Searching films with (11-20) faces for a target electron affinity

The search covers 11 films with (11-20) faces. The goal is an electron affinity of 2.047 eV within 0.080 eV, calculated for each candidate in turn with r2SCAN+rVV10 in VASP 6.6.1. All calculations use geometries relaxed beforehand with PBEsol. Previous calculations supply the band gap of all candidates, listed below.

| candidate | crystal structure | film | band gap (eV) |
|---|---|---|---|
| YCuO2(11-20) | R-3m | 7.0 Å | 2.4 |
| K3Ca3Se2C3O7F3(11-20) | – | 8 Å, Se at the surface | 3.3 |
| GaInSb2(11-20) | P3m1 | 4.5 Å | 1.5 |
| Ge2SnSe2S(11-20) | P3m1 | 5.9 Å | 0.5 |
| Ga2In2AsP2N(11-20) | – | 8 Å, N at the surface | 1.3 |
| Mg3Zn5Sn2O10(11-20) | – | 8 Å, Sn at the surface | 2.2 |
| AgBiS2(11-20) | R-3m | 8.0 Å | 1.0 |
| GaAlN2(11-20) | R3m | 9.4 Å | 2.5 |
| CdPbTeSe(11-20) | R3m | 4.3 Å | 1.8 |
| GeSnTeSe(11-20) | R3m | 8.3 Å | 0.7 |
| Sc2CS(11-20) | P3m1 | 5.6 Å | 1.3 |

Earlier results for films with (11-20) faces show that a larger band gap mostly goes with a smaller electron affinity. We use this to choose the next candidate.

You start with GaAlN2(11-20), which gives 3.494 eV. The result lies above the target. You move to a larger band gap and pick K3Ca3Se2C3O7F3(11-20) (3.3 eV), which yields 2.043 eV. The value is close enough to 2.047 eV, so this crystal is the answer.